Finding the strain along [0001] under uniaxial stress that gives Ag (hcp) a target Fermi velocity

The question is at which strain along [0001] under uniaxial stress the Fermi velocity of Ag (hcp) reaches 12.61 ×10⁵ m/s, within 0.01 ×10⁵ m/s. This is answered by calculations with PBE in GPAW. Apart from -1, -0.5, 0, +0.5 and +1 %, no settings are accessible to the runs.

At -0.5 %, a value of 12.52 ×10⁵ m/s is obtained. Because the value lies below the target and the direction is unknown after one run, a run at 0 % followed. It gives 12.56 ×10⁵ m/s.

A straight line through the last two runs reaches the target at about +0.62 %. The nearest available setting is +0.5 %, which gives 12.61 ×10⁵ m/s. With this, the tolerance is satisfied and the search was stopped.

For reference, the complete set of runs is given below, in the order in which they were performed.

```
strain (%)  mean Fermi velocity (×10⁵ m/s)
-0.5                                 12.52
0                                    12.56
0.5                                  12.61
```